We sought the pressure at which the lattice parameter a of Na2Li2SeO (R3m) reaches 4.004 Å, within 0.020 Å, using PBEsol calculations in Quantum ESPRESSO. The calculations are limited to 0, 3, 6 and 12 GPa.

The initial run at 0 GPa resulted in 4.234 Å. So far the result is too high. It is known that pressure usually shortens the lattice parameters. The search therefore moves to 6 GPa. There the value is 4.039 Å.

The last run approached the target but did not reach it. The next run, further along at 12 GPa, yielded 3.941 Å. No available setting meets the tolerance. The results for 6 GPa and 12 GPa, two adjacent settings, lie on either side of 4.004 Å. The better of these is 6 GPa, giving 4.039 Å. Interpolating linearly between them, the target would be reached at about 8.1 GPa.